### Search over strain along [0001] under uniaxial stress for a prescribed minimum direct gap of Si11Ge3 (R3m)

Objective: find the strain along [0001] under uniaxial stress at which the minimum direct gap of Si11Ge3 (R3m) reaches 0.91 eV within 0.01 eV. Each run is a PBEsol calculation in VASP 6.6.1. Runs are available only at the following settings: -1, -0.5, 0, +0.5 and +1 %.

The first run is made at 0 % and gives 0.97 eV. This is above the target. One run does not show in which direction to move, so a second run is made at +0.5 %. It gives 0.99 eV.

From a linear estimate the target lies at about -1.50 %. At -1 %, the nearest available setting, the value is 0.92 eV. The tolerance is met. No further runs are made.